**Progress on a search of crystals of space group P-3m1 by net spin moment per atom**

Which of the 9 crystals of space group P-3m1 reaches a net spin moment per atom of 1.3 μB, within 0.1 μB? We answer this by calculating candidates one at a time with PBE in VASP 6.6.1. Below are the values of mean nearest-neighbour distance for all candidates, as obtained in earlier calculations.

| candidate | mean nearest-neighbour distance (Å) |
|---|---|
| MnNiP2 | 2.3222 |
| LaYTi2O6 | 2.0566 |
| Co6AgIr | 2.4794 |
| MnCuTe2 | 2.8104 |
| Ni2Ag3 | 2.5635 |
| LiVS2 | 2.4786 |
| Ti2CrCN2 | 2.1088 |
| FePt2 | 2.6505 |
| Ga2FeF9 | 1.9187 |

Earlier results for crystals of space group P-3m1 show that those with a larger mean nearest-neighbour distance mostly have a larger net spin moment per atom. We use this to guide the choice of candidates.

The first candidate is Ti2CrCN2, and its net spin moment per atom comes out as 0.4 μB. Too low. We therefore moved to a larger mean nearest-neighbour distance and took FePt2, with 2.6505 Å. It yields 1.2 μB. This crystal is the one we were looking for, so the search stops here.